Calculations with PBE, run in Quantum ESPRESSO, are used to find the share of O replaced by As that brings the distance to the site's neighbours of BaZrO3 (cubic perovskite) to 2.526 Å, allowing 0.030 Å either way. Only certain settings are open to the calculations here, namely 0, 4.17, 8.33 and 16.67 %.

We begin at 16.67 %, which yields 2.694 Å.

The search began at an extreme setting, and the result came out too high. That leaves settings on one side only. Trying 4.17 % next gives 2.515 Å.

The result is within the tolerance, so the search finishes after two runs.

If we interpolate between the runs, the setting for exactly 2.526 Å is about 4.94 %.